The question is at which pressure the density of CuBiSeO (P4/nmm) reaches 9.62 g/cm³, within 0.04 g/cm³. Calculations with PBEsol in VASP 6.6.1 answer it. Runs are available only at 0, 2.5, 5, 7.5 and 10 GPa.

The first run, at 0 GPa, gives 9.03 g/cm³. The last result was too low. The next setting was chosen on the side indicated by a known effect. That effect is that pressure raises the density. With 5 GPa, the value is 9.51 g/cm³. The last step went the right way but not far enough. The next run is at 7.5 GPa. It gives 9.71 g/cm³. The result for 5 GPa lies on one side of 9.62 g/cm³, and the result for 7.5 GPa lies on the other. No setting lies between 5 GPa and 7.5 GPa. Neither result is close enough. The nearer result belongs to 7.5 GPa and is 9.71 g/cm³. A linear estimate for the target setting is about 6.4 GPa.